Which share of Zr replaced by Ti gives ZrC (rock salt) a longitudinal speed of sound of 7.994 km/s? The tolerance is 0.070 km/s. Runs with PET-OMAD-S in UPET 0.3.1 settle this. Only the settings 0, 25, 50, 75 and 100 % are available for runs.

The first run, at 75 %, gives 8.747 km/s.

The target is lower. With one run only, the way to go is unclear. The next run is at 25 %. It gives 8.038 km/s.

This lies within the tolerance, and the search ends.